The aim is to find, among 14 crystals of space group Pmm2, one with an effective electron mass of 0.32 mₑ to within 0.03 mₑ. I compute the effective electron mass for one candidate at a time using PBE in SIESTA.

The table gives the band gap of every candidate, as obtained in earlier calculations.

```
candidate     band gap (eV)
Cd8Te6SeS              0.55
SrCaHf2O6              3.64
BaZrHfPbO6             3.40
Ba3HfTi2O9             2.10
Na3LiC4                3.23
Y2Sc3AlIn2N8           0.87
RbYSeO                 0.80
KLaHf2O6               3.48
Sr2ScTaO6              1.44
ZrHf2SnO8              2.33
ScTaPb2O6              2.57
CsScSO                 1.30
Ga3AlAs4               0.56
Zr2SO3                 1.75
```

I guide the selection by a trend seen in earlier results for crystals of space group Pmm2: a larger band gap mostly comes with a larger effective electron mass. I start with BaZrHfPbO6, whose effective electron mass comes out as 0.59 mₑ. Since the value is too high, the next candidate should have a smaller band gap. I take Ba3HfTi2O9 (2.10 eV), which yields 0.78 mₑ. Ba3HfTi2O9 does not follow the rule of thumb, indicating that factors other than the band gap also count. With the result above the target, I move to Cd8Te6SeS, whose band gap of 0.55 eV is smaller. The calculation gives 0.06 mₑ. From a linear estimate based on the last two results, I expect the target near a band gap of 1.11 eV. The nearest remaining candidate is CsScSO, at 1.30 eV, which yields 0.51 mₑ. Drawing a straight line through the two most recent results, I place the target at a band gap of about 0.98 eV. Among those left, Y2Sc3AlIn2N8 (0.87 eV) lies nearest and gives 0.33 mₑ. I therefore take this crystal as the one I was looking for, since its result meets the target within the tolerance. In total I made five runs.